### Search over pressure for a given volume per atom in V2O3 (R-3m)

Calculations with PBEsol in VASP 6.6.1 serve to determine the pressure at which V2O3 (R-3m) reaches a volume per atom of 14.66 Å³, within 0.20 Å³. The accessible settings are limited to 0, 2, 4 and 8 GPa, and no intermediate values can be run.

Starting at 0 GPa, the result is 18.12 Å³. It is known that pressure lowers the volume per atom. With the current value too high, the search moves to 4 GPa, and the run returns 16.35 Å³. Drawing a straight line through the last two results points to about 7.8 GPa. At 8 GPa, the nearest setting available, the result is 14.77 Å³. The search is complete, since this value is within the tolerance.